Question: what share of Se replaced by S gives Na6ZnSe4 (P6_3mc) a mean nearest-neighbour distance of 2.64 Å, within 0.01 Å? The runs below use PBEsol as implemented in Quantum ESPRESSO 7.5. Runs are available at 0, 25, 50, 87.5 and 100 % and at no other settings.

At 50 %, the result is 2.62 Å. The value is below the target. To find the direction, I run a second point at 100 %, which gives 2.58 Å. Drawing a straight line through the last two results puts the target near 25 %. At 25 %, the nearest setting, I obtain 2.64 Å. This result lies within the tolerance of the target, and I stop after three runs.